The question is simple: for which strain along [100] under uniaxial stress does the mean nearest-neighbour distance of CsTiICl2 (P4/mmm) come to 2.7940 Å, within a margin of 0.0010 Å? Calculations with PBEsol in VASP supply the answer. Only certain settings are open to the calculations here, namely -2.25, -1.5, -0.75 and 0 %.

A first calculation at 0 % comes out at 2.8068 Å. Because stretching a crystal usually moves its atoms apart, a value that is too high points towards -1.5 %. Running that setting yields 2.7964 Å. We are heading the right way but have not gone far enough, so -2.25 % comes next. It gives 2.7912 Å. The target of 2.7940 Å falls in the gap between two neighbouring settings, -2.25 % and -1.5 %, and neither result is within the tolerance. The search therefore stops with -1.5 % as the closest, at 2.7964 Å. Drawing a straight line between the two results suggests the target would be met at about -1.85 %.